Which strain along [0001] under uniaxial stress gives HfSiC2 (R3m) the wanted elastic constant C13

Runs with PBEsol in Quantum ESPRESSO were used to locate the strain along [0001] under uniaxial stress at which the elastic constant C13 of HfSiC2 (R3m) equals 91.65 GPa to within 1.00 GPa. Only -2, -1, +1 and +2 % are available as settings for the runs.

A first calculation at -2 % returns 115.03 GPa.

The opening run was at the limit of the settings and gave too high a value. All other settings are therefore on the same side, and +1 % came next. It returned 92.33 GPa. That is within the tolerance, so the search stops here.